Among 14 crystals that contain sulfur, I look for one whose volume per atom is 27.2 Å³ within 0.3 Å³. Each candidate gets its own LDA calculation in SIESTA. The mean atomic mass of all candidates is known beforehand. It is given in the following table.

| candidate | structure | mean atomic mass (u) |
|---|---|---|
| MgZn3HgS5 | R3m | 58.13 |
| Sn2TeSeS2 | Cm | 84.69 |
| SbAsTe2S | C2/m | 96.79 |
| Cu2ZnSnS4 | Ama2 | 54.93 |
| Hg4Te2SeS | P3m1 | 146.07 |
| TiMoSeS3 | P3m1 | 53.16 |
| Pb4Bi2Te2S5 | R-3m | 127.87 |
| ScAgSeS | Cc | 65.96 |
| ZnCd2HgS4 | Pc | 77.38 |
| GaTlSeS | P-6m2 | 96.28 |
| Na7LiS4 | P-43m | 24.68 |
| MgCdHg3S5 | Imm2 | 89.88 |
| HfSnSe2S2 | Cm | 86.54 |
| CdZnS2 | Ima2 | 60.48 |

Earlier results for crystals that contain sulfur show that those with a higher mean atomic mass mostly have a larger volume per atom. I use this to choose the next candidate. The search begins with GaTlSeS. Its volume per atom is 24.9 Å³. Too low, so I move to a higher mean atomic mass and pick Pb4Bi2Te2S5 (127.87 u). The result is 27.1 Å³. With this crystal the search is complete after two runs.